**Finding the pressure that gives AlCu2Ag (R-3m) a target density**

Using EAM as run in LAMMPS, calculations are performed for AlCu2Ag (R-3m) at several values of the pressure until its density lies within 0.050 g/cm³ of 7.761 g/cm³. Only the settings 0, 4, 8 and 16 GPa are available for the runs.

At 0 GPa, the first run gives a value of 7.444 g/cm³.

Pressure raises the density, as is known from physics. With the current value too low, this fixes the side on which the next setting lies, and 4 GPa was therefore run. Its result was 7.754 g/cm³. The value now agrees with the target of 7.761 g/cm³ within the tolerance, and the search is complete after two runs.